Search among crystals of space group P4/mmm that contain sulfur for a wanted density

The aim is to identify, among 13 crystals of space group P4/mmm that contain sulfur, one with a density of 3.190 g/cm³ (within 0.070 g/cm³), calculating candidates one after another with r2SCAN in GPAW. The mean atomic mass is already known for every candidate and is listed below.

| candidate | mean atomic mass (u) |
|---|---|
| ZnSnS2 | 62.05 |
| Ge2TeS | 76.23 |
| MgPbSeS | 85.63 |
| Ge2SnS3 | 60.02 |
| CdSnS2 | 73.81 |
| Ga2TeS | 74.78 |
| Sn2SeS | 87.11 |
| Ge4TeSe2S | 76.02 |
| NaBiS2 | 74.02 |
| Al2TeS | 53.41 |
| PbSnS2 | 97.51 |
| Ge4Se3S | 69.94 |
| Mg3ZnS4 | 33.32 |

For crystals of space group P4/mmm that contain sulfur, earlier results indicate that the density is mostly higher where the mean atomic mass is higher. This relation was used to choose candidates.

Calculation starts with Ge4Se3S, which gives 5.419 g/cm³.

The value lies above the target. The search therefore moves to Mg3ZnS4, whose mean atomic mass of 33.32 u is lower, and obtains 3.198 g/cm³.

Hence this crystal is the one being looked for, and no further candidates need to be examined.